Finding the pressure that gives CsCl (CsCl type) a chosen minimum direct gap

For CsCl (CsCl type), we search for the pressure that brings the minimum direct gap to 5.78 eV, allowing a deviation of 0.01 eV. All runs use r2SCAN in Quantum ESPRESSO 7.5. The atomic positions and cell shapes come from an earlier relaxation with PBEsol. Only the following settings are available for runs: 0, 0.5, 1, 1.5 and 2 GPa.

At 0 GPa, the starting point, the result is 5.87 eV. The result at the extreme setting exceeds the target, which leaves settings on a single side. Of these, 0.5 GPa is the next to run, and it returns 5.84 eV. Drawing a straight line through the last two results, we expect the target near 1.50 GPa. We run at 1.5 GPa, the closest setting available, and obtain 5.78 eV. We have reached the target of 5.78 eV within the tolerance, which ends the search.